### Finding the share of In replaced by Ga that gives ZnIn2Te4 (I-4) the wanted lattice parameter a

At which share of In replaced by Ga does the lattice parameter a of ZnIn2Te4 (I-4) reach 8.4711 Å, within 0.0080 Å? We answered this with calculations using PBEsol in SIESTA. The available runs are restricted to 0, 25, 50, 75 and 100 %, and intermediate settings were not computed.

The search began at 0 %, where the value is 8.6875 Å. With the first run at an extreme setting giving too high a value, there was only one way to go, and 25 % was run next, giving 8.6014 Å. The change was in the right direction but too small, and the next run, at 50 %, goes further. It gives 8.5293 Å.

By a linear estimate from the last two results the target lies near 70 %, so the next run was at 75 %, the closest available, giving 8.4946 Å. From a straight line through the two latest points, the target should lie at about 92 %. The closest setting, 100 %, gives 8.4547 Å. The search ends without a match. The settings 75 % and 100 % are neighbours, and the target of 8.4711 Å falls between their results, yet both miss the tolerance. The closest result, 8.4547 Å, comes from 100 %. Interpolating linearly between the two suggests about 90 %.